Density of YCuSO (Pmm2) as a function of biaxial strain in the (001) plane

Which biaxial strain in the (001) plane gives YCuSO (Pmm2) a density of 4.83 g/cm³, within 0.01 g/cm³? This is found by calculation, with MACE-MPA-0 in MACE. No setting other than 0, +0.8, +1.6 and +2.4 % can be run.

Starting at +2.4 %, the value comes out at 4.72 g/cm³. So far the result is too low. It is known that stretching a crystal usually lowers its density. The search therefore moves to +0.8 %, which gives 4.80 g/cm³. Drawing a straight line through the last two results puts the target near +0.20 %. At 0 %, the nearest available, the value is 4.83 g/cm³. That meets the target of 4.83 g/cm³ within the tolerance, so no further runs are needed.

All runs described above, in the order they were made:

| strain (%) | density (g/cm³) |
|---|---|
| 2.4 | 4.72 |
| 0.8 | 4.80 |
| 0 | 4.83 |